## A worked search: the minimum direct gap of crystals of three elements

In this example we had 16 crystals of three elements and wanted to find one with a minimum direct gap of 0.4 eV, within 0.1 eV. We calculated the minimum direct gap with LDA in CP2K, one candidate at a time. All structures had been relaxed with r2SCAN+rVV10 before we ran the calculations described here. To guide the search, we used the mean atomic mass, which was already known for all candidates. The table below gives it.

```
candidate          mean atomic mass (u)
Ge3Sn5O8 (P4mm)                      59
GaBN2 (Pmm2)                         27
AlB2N3 (Cm)                          15
InB2N3 (Cmcm)                        30
GaBN2 (P-62m)                        27
GeSb4Te7 (P-3m1)                    121
Y2Ge2O5 (P-3m1)                      45
Sc2Ge2Te5 (P-3m1)                    97
Hg2MoO4 (C2/c)                       80
ScBN2 (Pmm2)                         21
Ge3Sn5O8 (Imm2)                      59
GaIn2N3 (Cmcm)                       57
ZnPbSe2 (P-6m2)                     108
AlBN2 (P-62m)                        16
NiPSe3 (R-3)                         65
GaBN2 (C2/m)                         27
```

Our choice was guided by earlier results for crystals of three elements. In those, a higher mean atomic mass had mostly come with a smaller minimum direct gap.

The search started with AlB2N3. The calculation gave 2.9 eV.

The last value was too high, so we looked for a higher mean atomic mass. With 108 u, ZnPbSe2 fit, and it gave 0.4 eV.

Since this matched the target of 0.4 eV closely enough, we had found the crystal we wanted.